Target: a density of states near the Fermi level of 0.582 states/eV per atom ± 0.004 states/eV per atom for ReMoS4 (single layer). The setting varied is biaxial strain in its plane, and each run is a PBE calculation in the unnamed code. The available settings are limited to -1.6, -0.8, 0, +0.8 and +1.6 %.

At 0 %, the starting point, the result is 0.547 states/eV per atom.

Being too low, the first result leaves the direction open. A second run at −0.8 % returns 0.519 states/eV per atom.

On a straight-line estimate the target falls at about +1.00 %, so the next run is at the nearest setting, +0.8 %. It gives 0.579 states/eV per atom.

The result falls within the tolerance, which completes the search.